A target mean nearest-neighbour distance among crystals of two elements

The target is a mean nearest-neighbour distance of 2.828 Å, within 0.040 Å. The candidates are 15 crystals of two elements. Each is calculated in turn with SCAN in VASP. The following table shows the mean atomic mass for each candidate. These values are known in advance.

```
candidate    structure  mean atomic mass (u)
CdO          rock salt                 64.20
MoSi2         fluorite                 50.71
SrS          rock salt                 59.84
Li2Au           I4/mcm                 70.28
CdTe       zinc blende                120.00
SiSn              R-3m                 73.40
TaMo         CsCl type                138.45
VB2             P6/mmm                 24.19
TiAl           WC type                 37.42
Zr2Ni           I4/mcm                 80.38
AlCu         CsCl type                 45.26
SnO2          P4_2/nmc                 50.24
Fe7Ru            P-6m2                 61.50
InI           P6_3/mmc                120.86
AlIn         CsCl type                 70.90
```

For crystals of two elements, mean atomic masses and mean nearest-neighbour distances mostly rise together in earlier results. So a higher mean atomic mass points to a larger mean nearest-neighbour distance. The choice follows this rule.

First candidate: Fe7Ru, with a mean nearest-neighbour distance of 2.396 Å.

The result lies below the target. So we move to a higher mean atomic mass. Zr2Ni, with 80.38 u, gives 2.698 Å.

The value is too low. We choose CdTe, whose mean atomic mass is higher, at 120.00 u. It returns 2.825 Å.

That is the crystal we wanted. The search took three runs.